### Finding a crystal with a chosen longitudinal speed of sound among crystals of space group P-6m2

Using LDA calculations in SIESTA, one crystal at a time, we look among 9 crystals of space group P-6m2 for a longitudinal speed of sound of 3.38 km/s, within 0.10 km/s. For each candidate we already know the mean atomic mass, as shown in the following table.

```
candidate  mean atomic mass (u)
MgZnSe2                      62
Zn3Pd                        76
Sn2SbBr                     110
Sn2SbI                      122
Ag3Pd                       108
Sn2SbCl                      99
ZrMoN2                       54
TaCo6W                       90
Au3Pd                       174
```

Earlier results for crystals of space group P-6m2 show that mean atomic mass and longitudinal speed of sound mostly move in opposite directions, so that a higher mean atomic mass tends to go with a smaller value of longitudinal speed of sound. We use this to guide the choice among the candidates. Beginning with Ag3Pd, we find 4.41 km/s. We are above the target and therefore move to a higher mean atomic mass. For Sn2SbI, at 122 u, we find 3.17 km/s. From a linear estimate through the last two results, the target should lie at a mean atomic mass near 120 u. Of the candidates still open, Sn2SbBr at 110 u is nearest. It gives 3.32 km/s. We have therefore found the crystal we were looking for, after three runs in total.